# Identification of a crystal of prescribed mean nearest-neighbour distance among crystals that contain sodium

Calculations with revPBE in SIESTA were performed for one candidate at a time, in order to identify among 13 crystals that contain sodium one whose mean nearest-neighbour distance is 2.605 Å, within 0.040 Å. For all candidates, the mean atomic mass is known in advance, as listed below.

| candidate | mean atomic mass (u) |
|---|---|
| NaNbS2 (P6_3/mmc) | 45 |
| Na2LiNbO4 (P-6m2) | 26 |
| Na2AgSbO4 (P-6m2) | 42 |
| Na2YAuBr6 (Fm-3m) | 81 |
| NaLiTaNbO6 (R3) | 40 |
| Na2YAuCl6 (Fm-3m) | 54 |
| NaLiS2 (P3m1) | 24 |
| Na2LiSbO4 (P-6m2) | 30 |
| Na2CuSbO4 (P-6m2) | 37 |
| NaBr (CsCl type) | 51 |
| Na2Au (I4/mcm) | 81 |
| Na2YAuF6 (Fm-3m) | 45 |
| Na3InO2 (Pmmm) | 36 |

Among crystals that contain sodium, a higher mean atomic mass has been found in earlier results to go mostly with a larger mean nearest-neighbour distance, and the choice of candidates was guided accordingly.

The search was begun with Na2LiSbO4, for which 2.122 Å was obtained. A crystal with a higher mean atomic mass was needed after this low value, and Na2YAuCl6, at 54 u, was calculated, giving 2.861 Å. This result is too high, so a candidate with a lower mean atomic mass was taken next: NaNbS2, with a mean atomic mass of 45 u. It gave 2.610 Å. The result matches the target of 2.605 Å, and the search among the crystals was ended.